The question is which of 11 crystals of three elements has a Young's modulus of 25 GPa, to within 4 GPa. To answer it, we calculate the Young's modulus candidate by candidate, using SevenNet-0+D3(BJ) in SevenNet.

From earlier calculations we already know the formation energy of each candidate. Here they are:

| candidate | formation energy (eV/atom) |
|---|---|
| CdTiO3 (R3c) | -2.3233 |
| Al3As2P (I-4m2) | -0.4834 |
| TiSiO4 (I4_1md) | -2.8615 |
| ScInO3 (C2/m) | -2.6011 |
| HfPtS4 (P2/m) | -0.9994 |
| WMoTe4 (Cm) | -0.2513 |
| MgZnCl4 (C2/m) | -1.6465 |
| Hf3Se2S4 (P-3m1) | -1.5870 |
| In6BSb7 (R3) | 0.0848 |
| MgCd2Cl6 (P-31m) | -1.5082 |
| BiSbTe3 (P2/m) | -0.1981 |

To choose well, we use what earlier results show for crystals of three elements, namely that a higher formation energy mostly comes with a lower Young's modulus. Our first candidate, BiSbTe3, gives 36 GPa. That is too high, so next we try a crystal with a higher formation energy: In6BSb7, whose formation energy is 0.0848 eV/atom. It gives 28 GPa. That is the crystal we wanted. The search ends here.